Adjustment of share of In replaced by Al to set the lattice parameter a of GaInO3 (P6_3/mmc)

This section determines, by PBE calculations in VASP, the share of In replaced by Al that brings the lattice parameter a of GaInO3 (P6_3/mmc) to 3.2393 Å within 0.0100 Å. Calculations are available only at the following settings: 0, 25, 50, 75 and 100 %.

The first run, at 25 %, gives 3.3066 Å.

Since the result lies above the target and one run fixes no direction, a further run is made at 50 %. It yields 3.2449 Å. The value at 50 %, 3.2449 Å, satisfies the target of 3.2393 Å.